## ZnCo3Ni3Pd (P4mm): solving for the biaxial strain in the (110) plane at a wanted density

Target: density of ZnCo3Ni3Pd (P4mm) equal to 9.701 g/cm³ within 0.006 g/cm³, varying biaxial strain in the (110) plane. Method PBEsol, code VASP. The setting can only take the values -1.5, -1, -0.5 and 0 %.

A first run at 0 % yields 9.661 g/cm³. The last value is too low, and stretching a crystal usually lowers its density. The next setting is therefore -1 %, with a result of 9.740 g/cm³. The last two runs, joined by a straight line, reach the target at roughly -0.51 %. At -0.5 %, the nearest possible setting, the result is 9.699 g/cm³. The target was 9.701 g/cm³, and this result is within the tolerance, which ends the search.